**TiPtTe4 (P2/m): setting the density by varying the pressure**

The aim is to find the pressure that brings the density of TiPtTe4 (P2/m) to 8.36 g/cm³, with a tolerance of 0.06 g/cm³. Runs were done with PBE+D3(BJ) in VASP. It should be kept in mind that calculations are possible at 0, 2, 4 and 6 GPa and at no other settings.

The initial run was done at 6 GPa and yields 8.98 g/cm³. The value so far is too high. Since pressure raises the density, the next run uses 4 GPa, which gives 8.75 g/cm³.

A linear estimate from the last two runs puts the target at about 0.6 GPa. The closest setting available, 0 GPa, was used and gives 8.19 g/cm³. From a straight line through the two most recent results, the target should be met near 1.2 GPa. The run was made at 2 GPa, the nearest possible setting, giving 8.49 g/cm³. The search ends without a match. The settings 0 GPa and 2 GPa are neighbours and bracket the target of 8.36 g/cm³, yet both results lie outside the tolerance. 2 GPa comes closest, giving 8.49 g/cm³, and linear interpolation places the target at about 1.1 GPa.

The runs are summarized in the following table, in chronological order.

```
pressure (GPa),density (g/cm³)
6,8.98
4,8.75
0,8.19
2,8.49
```